**Searching films that contain zinc for a wanted band gap**

The task: among 10 films that contain zinc, find a crystal with a band gap of 2.139 eV, within 0.090 eV. VASP with PBE calculates one candidate after another. Earlier calculations give the mean nearest-neighbour distance of each candidate, as the following table lists.

```
candidate        crystal structure                     film  mean nearest-neighbour distance (Å)
MgZnSeS(11-20)                 R3m                    4.0 Å                                2.337
Zn2SeS(11-20)                  R3m                    5.9 Å                                2.336
Li3ZnAg2(001)                    –   9 Å, Zn at the surface                                2.695
ZnCd2SeS2(010)                Imm2                    6.2 Å                                2.463
ZnPtAs2(11-20)                 R3m                    6.1 Å                                2.436
ZnPtSn2(11-20)               P-3m1                    6.6 Å                                2.674
ZnCdSeS(11-20)                 R3m                    6.1 Å                                2.412
Zn3Cd2S5(11-20)                R3m                    6.0 Å                                2.362
Zn3Te2Se(10-10)                  –  11 Å, Se at the surface                                2.543
Zn3SeS2(10-10)                   –  10 Å, Se at the surface                                2.345
```

Among films that contain zinc, a larger mean nearest-neighbour distance mostly goes with a smaller band gap, as earlier results show. The search uses this to choose its candidates. For Li3ZnAg2(001), the first candidate, the calculated band gap is 0.000 eV. A smaller mean nearest-neighbour distance should raise the value, so we try ZnCdSeS(11-20) (2.412 Å) and find 1.782 eV. A straight line through the last two results puts the target at a mean nearest-neighbour distance of about 2.355 Å. Among the crystals left, Zn3Cd2S5(11-20) comes nearest with 2.362 Å, and it gives 2.165 eV. This value meets the target of 2.139 eV, so the search has found its crystal.